You want to know what biaxial strain in the (0001) plane brings the density of Ti4FeCuIr2 (R-3m) to 10.176 g/cm³, give or take 0.010 g/cm³. I find out with PET-OMat-S in UPET 0.3.1. The available runs cover -2.25, -1.5, -0.75 and 0 %, with nothing in between.

At -1.5 %, the first run comes out at 10.103 g/cm³.
The value so far is too low. Since stretching a crystal usually lowers its density, I move to -2.25 %, which gives 10.182 g/cm³.
That is within the tolerance, and the search stops here.